Which of 10 crystals that contain carbon has a density of 7.211 g/cm³, within 0.200 g/cm³? The density is calculated for one candidate at a time with PBEsol in SIESTA 5.4.2.

The mean atomic mass of each candidate is known in advance and given below.

<table>
<tr><th>candidate</th><th>structure</th><th>mean atomic mass (u)</th></tr>
<tr><td>Ca3Hf3Ge2C2</td><td>P-4m2</td><td>82</td></tr>
<tr><td>Si4GeC3</td><td>Cm</td><td>28</td></tr>
<tr><td>HfSiC2</td><td>P6_3mc</td><td>58</td></tr>
<tr><td>Ti3Ta3Al2C4</td><td>P3m1</td><td>66</td></tr>
<tr><td>PbC</td><td>R-3m</td><td>110</td></tr>
<tr><td>Si2GeC</td><td>Cm</td><td>35</td></tr>
<tr><td>Ge2CO6</td><td>C222</td><td>28</td></tr>
<tr><td>Ga4C3</td><td>R-3m</td><td>45</td></tr>
<tr><td>TiTaC</td><td>P-3m1</td><td>80</td></tr>
<tr><td>HfV3C4</td><td>Pm-3m</td><td>47</td></tr>
</table>

In earlier results on crystals that contain carbon, the density was mostly higher for those with a higher mean atomic mass. This trend guides the choice.

For Ge2CO6, the first candidate, the calculated density is 3.544 g/cm³. To raise the value, the next choice has a higher mean atomic mass: Ti3Ta3Al2C4, with 66 u, giving 8.588 g/cm³. A linear estimate from the last two results places the target near a mean atomic mass of 56 u. The closest candidate left is HfSiC2, at 58 u, which yields 7.321 g/cm³. This crystal is the one that was looked for, so the search ends after three runs.